At which pressure does the lattice parameter a of SnC (zinc blende) come to 4.947 Å, within 0.007 Å? Calculations with PBE in VASP 6.6.1 give the answer. Results can be looked up for the settings 0, 4, 8 and 12 GPa, but not for any intermediate setting.

We start at 0 GPa, which gives 5.087 Å. The value so far is too high. Since pressure usually shortens the lattice parameters, the next run moves to 4 GPa, which gives 5.036 Å.

A linear estimate from the last two runs puts the target near 11.0 GPa. We use the closest available setting, 12 GPa, and get 4.951 Å. The result lies within the tolerance, and no further runs are needed.